Using CP2K at the PBE+D4 level, we searched for the pressure giving Ga2In4Sb3As3 (Amm2) a change in volume per atom of -4.529 %, within 0.500 %. Calculations can only be run at the following settings: 1.5, 3, 4.5 and 6 GPa.

The first run, at 4.5 GPa, gives -7.655 %. Too low, but a single run gives no direction, so we added a run at 3 GPa. It gives -5.687 %. Linearly, the target should lie near 2.1 GPa. The closest setting available is 1.5 GPa, and it gives -3.078 %. The target of -4.529 % is bracketed by 1.5 GPa and 3 GPa, which sit next to each other among the settings. Neither result is within the tolerance. 3 GPa is the nearer, at -5.687 %, and a straight line between the two reaches the target at about 2.3 GPa.

The full sequence of runs is set out below in the order in which they were made.

```
pressure (GPa)  change in volume (%)
4.5                           -7.655
3                             -5.687
1.5                           -3.078
```